**Biaxial strain in the (001) plane required for a target volume per atom of Ga2CdTe4 (I-4)**

Target: a volume per atom of 32.35 Å³ for Ga2CdTe4 (I-4), within 0.04 Å³, set by biaxial strain in the (001) plane. Runs use r2SCAN+D3(BJ) in the unnamed code. Calculations are available only at 0, +1.2, +2.4 and +3.6 %.

At 0 %, the first result is 32.01 Å³.

The value so far is too low. Since stretching a crystal usually gives it more volume, the next setting is +2.4 %, which gives 32.63 Å³.

A linear estimate from the last two runs puts the target near +1.3 %. The closest setting available is +1.2 %, which gives 32.33 Å³.

The target 32.35 Å³ is met within the tolerance, which ends the search after three runs.